# Selection of a crystal with a chosen formation energy from crystals that contain hafnium

This search runs through 10 crystals that contain hafnium to find a formation energy of -2.90 eV/atom, allowing 0.10 eV/atom. Calculations with PBEsol in GPAW 26.7.0 are done for one crystal at a time.

Listed below is the mean atomic mass, already available, for each candidate.

```
candidate	structure	mean atomic mass (u)
HfPtSi2	Pmmm	107.44
HfTiO4	P-4m2	48.39
Hf2Nb2SiN5	Immm	64.09
Hf4Tl2Sn	Cmmm	177.35
SrCaHfNbO6	I-4	49.51
Hf5C5O2	C2/m	82.04
Zr2HfIn3C6	Pm	64.79
Hf2TiWO8	Pmmm	59.72
Sr2ZrHfO6	P4/mmm	54.09
Zr3Hf2SiCN3	Imm2	71.28
```

In earlier results for crystals that contain hafnium, the mean atomic mass and the formation energy mostly rise together: a higher mean atomic mass comes with a higher formation energy. The search uses this.

The search starts with Hf5C5O2, which gives -1.30 eV/atom. A value above the target calls for a lower mean atomic mass. The choice is HfTiO4, whose mean atomic mass is 48.39 u, and its result is -3.21 eV/atom. A straight line through the last two results puts the target at a mean atomic mass of about 53.85 u. Of the remaining candidates, Sr2ZrHfO6 is nearest, with 54.09 u. It gives -3.36 eV/atom. The rule of thumb fails for Sr2ZrHfO6, whose result moved away from the target. The mean atomic mass is therefore only a partial guide, and the search continues. A value below the target calls for a higher mean atomic mass. The choice is Zr2HfIn3C6, whose mean atomic mass is 64.79 u, and its result is 0.39 eV/atom. A linear estimate places the target at a mean atomic mass of about 55.40 u. Among those not yet calculated, Hf2TiWO8 comes closest with 59.72 u. It yields -2.91 eV/atom. The result matches the target of -2.90 eV/atom within the tolerance. This crystal is the one looked for.